The band gap of ZrHf2O6 (I4/mmm) depends on the pressure. Which pressure gives 4.79 eV, within 0.01 eV? TASK calculations in GPAW 26.7.0 are used to find out. Before these calculations, all structures had been relaxed with r2SCAN. Runs are available only at 0, 4, 8 and 12 GPa.

The first run is at 12 GPa. It gives 4.83 eV.

First run: extreme setting, value too high. Remaining settings lie on one side. Run at 8 GPa gives 4.80 eV.

This is within the tolerance. The search ends.